The question addressed is which of 15 crystals that contain hydrogen has a minimum direct gap of 2.5 eV, within 0.1 eV. The minimum direct gap is calculated one candidate at a time with PBE in VASP. Each candidate is listed below with its mean atomic mass, which was known beforehand.

| candidate | structure | mean atomic mass (u) |
|---|---|---|
| Na2BiH2I | Pm | 64.0 |
| RbH | rock salt | 43.2 |
| LiHO | Pmc2_1 | 8.0 |
| Ba2Hf2H3N3 | P-4m2 | 67.7 |
| CsKH4SO5 | Cm | 24.0 |
| CaH2 | fluorite | 14.0 |
| BaReH9 | P6_3/mmc | 30.2 |
| CaHCl | P6_3/mmc | 25.5 |
| MoPbH2O6 | R-3 | 40.1 |
| LiMgH3 | R3c | 6.9 |
| YHSe | P-6m2 | 56.3 |
| Na3AsH6O7 | R3 | 15.4 |
| RbLi2H3 | P-3m1 | 17.1 |
| AgHF2 | R-3m | 36.7 |
| NaCuTe2H2 | Pccm | 57.3 |

Earlier results for crystals that contain hydrogen show that those with a higher mean atomic mass mostly have a smaller minimum direct gap. This trend is used to guide the choice of candidates.

A first calculation was made for Na2BiH2I, giving 1.0 eV. To bring the result up, a candidate with a lower mean atomic mass is needed. The next calculation is for MoPbH2O6, with a mean atomic mass of 40.1 u, and gives 1.1 eV. Since the result was too low, RbLi2H3 was chosen next for its lower mean atomic mass of 17.1 u. A value of 2.4 eV was obtained. This crystal is therefore taken to be the one sought, and the search is concluded after three runs.